Out of 12 crystals of space group P3m1, the search looks for one with a minimum optical phonon frequency of 57 cm⁻¹ ± 1 cm⁻¹. Each candidate is calculated in turn with r2SCAN in the unnamed code. The volume per atom of each candidate is known from earlier calculations and is listed below.

```
candidate,volume per atom (Å³)
GaIn5P6,24.845
GaIn5Sb6,34.210
GaIn3As4,27.083
GaIn3N4,14.535
GaIn5N6,14.892
SiGe2Sn3,28.245
GaIn5As6,27.570
Mg2ZnCdO4,12.865
MgZn2O3,11.811
SiGe2C3,11.377
GaIn3P4,24.379
SiGe2Pb3,31.274
```

Among crystals of space group P3m1, a larger volume per atom has mostly gone with a lower minimum optical phonon frequency in earlier results, and the search uses this as a guide. The first calculation, for SiGe2C3, yields 147 cm⁻¹. To bring the result down, a crystal with a larger volume per atom is chosen, namely GaIn5Sb6 at 34.210 Å³, and it yields 23 cm⁻¹. A linear estimate from the last two results places the target near a volume per atom of 27.949 Å³. The closest remaining candidate is SiGe2Sn3, at 28.245 Å³, which yields 44 cm⁻¹. The straight line through the two most recent results reaches the target at a volume per atom of about 24.552 Å³. GaIn3P4, whose volume per atom of 24.379 Å³ is nearest, yields 47 cm⁻¹. A straight line through the last two results puts the target at a volume per atom of about 11.492 Å³. Of the remaining candidates, MgZn2O3 comes nearest (11.811 Å³) and gives 57 cm⁻¹. The search is complete: MgZn2O3 reaches 57 cm⁻¹, within the tolerance.